Search among crystals of space group P4_2/mnm for a target formation energy

A formation energy of -0.4162 eV/atom, within 0.0700 eV/atom, is looked for among 11 crystals of space group P4_2/mnm. Candidates are calculated singly with SevenNet-l3i5 in SevenNet 0.13.0.

The volume per atom of each candidate, known from earlier calculations, is listed in the table below.

```
candidate  volume per atom (Å³)
SiC                      11.003
Ta2CdO6                  12.815
MgBi2O6                  13.409
Ga3Co                    16.000
HgBi2O6                  15.040
CoGe3                    17.165
Zn3Co                    15.541
Al3Co                    15.279
LuCo4P2                  12.380
LuNi4P2                  12.653
MgSb2O6                  11.647
```

Earlier results for crystals of space group P4_2/mnm show that those with a larger volume per atom mostly have a higher formation energy. This was used to guide the choice of candidates.

A first calculation for LuNi4P2 yields -0.8652 eV/atom.

The value lies below the target, and a candidate with a larger volume per atom is taken: Ta2CdO6 (12.815 Å³), which gives -2.4627 eV/atom.

For Ta2CdO6, the value moved away from the target, contrary to the rule of thumb. The volume per atom is therefore not the only factor, and the search goes on. Since the value is too low, a larger volume per atom is looked for. CoGe3 (17.165 Å³) is chosen and gives -0.0374 eV/atom.

Following a straight line through the last two results, a volume per atom of about 16.486 Å³ should fit. Ga3Co, with 16.000 Å³, is the nearest remaining and gives -0.2810 eV/atom.

Fitting a straight line to the last two results gives a volume per atom of about 15.353 Å³. So Al3Co is next, at 15.279 Å³. Its result is -0.4140 eV/atom.

The target of -0.4162 eV/atom is met within the tolerance, so this crystal is the one that was looked for.